Screening films with (11-20) faces for a target surface energy

Here the candidates are 12 films with (11-20) faces, and the target is a surface energy of 0.962 J/m² within 0.070 J/m². We compute it with PET-OMAD-S+D3(BJ) in UPET for one crystal at a time.

The mean nearest-neighbour distance of every candidate is already known from previous calculations. The values are collected here:

```
candidate         crystal structure    film  mean nearest-neighbour distance (Å)
Al3AsPN(11-20)                 P3m1   5.5 Å                               2.1061
GaBPN(11-20)                    R3m   4.8 Å                               1.6837
AlGa4Sb5(11-20)                 R3m   6.5 Å                               2.6240
AlGeP(11-20)                   P3m1   5.9 Å                               2.3590
AlIn2AsP2(11-20)               P3m1   8.2 Å                               2.4425
YScInN3(11-20)                 P3m1   5.0 Å                               2.1592
Al2GaP3(11-20)                 P3m1   7.7 Å                               2.3212
Al3As2P(11-20)                 P3m1   5.9 Å                               2.3820
GaAlN2(11-20)                  P3m1   7.9 Å                               1.8565
CuScO2(11-20)                  R-3m   8.0 Å                               1.8601
GaAlSb2(11-20)                  R3m  10.9 Å                               2.6190
GaInO3(11-20)                   R3c   7.9 Å                               1.9486
```

For films with (11-20) faces, earlier results suggest a simple rule: a larger mean nearest-neighbour distance usually means a lower surface energy. We let this rule steer the search.

Starting with GaAlSb2(11-20), we find a surface energy of 0.824 J/m².

With the value too low, the next choice is Al3As2P(11-20), which has a smaller mean nearest-neighbour distance of 2.3820 Å and gives 1.151 J/m².

A linear estimate from the last two points suggests a mean nearest-neighbour distance near 2.5190 Å. The closest remaining candidate is AlIn2AsP2(11-20), at 2.4425 Å, which gives 0.911 J/m².

The search ends here, since this is the crystal we wanted.